We look for a crystal among 11 films with (010) faces that contain molybdenum with a surface energy of 2.78 J/m². A deviation of up to 0.04 J/m² is accepted. Each candidate is calculated separately with UPET 0.3.1 at the PET-OMat-S level.

For each candidate, the mean nearest-neighbour distance is known from earlier calculations. The table lists these values.

| candidate | crystal structure | film | mean nearest-neighbour distance (Å) |
|---|---|---|---|
| Ti3MoCN(010) | Imm2 | 8.4 Å | 2.0340 |
| WMoSi4(010) | Cmmm | 7.8 Å | 2.5461 |
| AgMo4(010) | Fmmm | 6.6 Å | 2.6162 |
| AlWMo2N4(010) | Cm | 7.7 Å | 1.9185 |
| NbW2Mo2(010) | Fmm2 | 6.7 Å | 2.7056 |
| W2MoSi5Ge(010) | Cm | 9.2 Å | 2.5514 |
| FeMo(010) | Cmme | 8.3 Å | 2.5348 |
| Hf2TiMoC4(010) | C2/m | 6.3 Å | 2.0687 |
| WMoSi2Ge2(010) | Cm | 6.6 Å | 2.5840 |
| TiMo(010) | Cmmm | 4.6 Å | 2.6081 |
| TiMoSi2(010) | P-6m2 | 5.8 Å | 2.4749 |

Earlier results for films with (010) faces that contain molybdenum show a trend. Those with a larger mean nearest-neighbour distance mostly have a higher surface energy. We use this to guide the choice.

We start with W2MoSi5Ge(010). The result is 1.91 J/m². The result is below the target. The next candidate should have a larger mean nearest-neighbour distance. We take NbW2Mo2(010), whose mean nearest-neighbour distance is 2.7056 Å, and get 2.89 J/m². A linear estimate from the last two points suggests a mean nearest-neighbour distance near 2.6883 Å. The closest remaining crystal is AgMo4(010), at 2.6162 Å. The result is 2.18 J/m². The mean nearest-neighbour distance range left open by the search is 2.6162 Å to 2.7056 Å. This range follows from the results so far and the rule used to pick candidates. There are no untried candidates inside it. The search therefore ends here, after three runs. Of the crystals tried, NbW2Mo2(010) came closest with 2.89 J/m².